# Tuning the in-plane stress of Sc7InN8 (C2/m) through the biaxial strain in the (010) plane

Which biaxial strain in the (010) plane brings the in-plane stress of Sc7InN8 (C2/m) to -5.3 GPa, give or take 0.5 GPa? The answer comes from r2SCAN+D3(BJ)-ATM calculations in the unnamed plane-wave code. No values are stored for settings other than -1, -0.5, +0.5 and +1 %.

The search opens with a run at +0.5 %, which gives 2.4 GPa. The value so far is too high. Since more stretching needs more tensile stress, the next run uses -1 %, which gives -5.0 GPa. With the target of -5.3 GPa met within the tolerance, the search ends.